Target for Sc2Ge2Te5 (P-3m1): a minimum direct gap of 0.868 eV, within 0.003 eV. I vary the biaxial strain in the (0001) plane and calculate each setting with rVV10 in VASP. My calculations are restricted to -2.4, -1.2, 0, +1.2 and +2.4 %, so the answer has to come from those runs.

At -2.4 % the first run gives 0.874 eV. Result of the first run too high, and that run used the extreme setting at its end of the range. So I can only move one way. -1.2 % gives 0.867 eV. The result matches the target of 0.868 eV closely enough, so I end the search. For exactly 0.868 eV, interpolation between the runs gives a setting of about -1.37 %.